Search among crystals of space group P2 for a crystal with a prescribed formation energy

The search concerned 8 crystals of space group P2. A formation energy of -0.408 eV/atom, with a tolerance of 0.100 eV/atom, was to be found, and the candidates were calculated one at a time at the r2SCAN level with the unnamed code. The mean atomic mass, already known for each candidate, is listed in the following table.

| candidate | mean atomic mass (u) |
|---|---|
| LuTa2InO8 | 64.97 |
| SnSiO4 | 35.13 |
| HfTi2SnO8 | 43.41 |
| TaNbTe4Se4 | 110.01 |
| Si3SnO8 | 27.58 |
| Cu5Au5Sn2 | 128.33 |
| GaCuW2O8 | 52.41 |
| ZrTaVSi6 | 54.63 |

Since, for crystals of space group P2, a higher mean atomic mass has mostly been accompanied by a higher formation energy in earlier results, candidates are chosen with this in view. The first candidate was HfTi2SnO8, for which a formation energy of -3.030 eV/atom was obtained. The value falls short of the target. Accordingly, Cu5Au5Sn2, whose mean atomic mass is higher at 128.33 u, was calculated next and yielded -0.004 eV/atom. A linear estimate from the last two results indicated a mean atomic mass of about 116.99 u. The nearest remaining candidate, TaNbTe4Se4 (110.01 u), yielded -0.454 eV/atom. This crystal meets the tolerance and is recorded as the result of the search, which required three runs.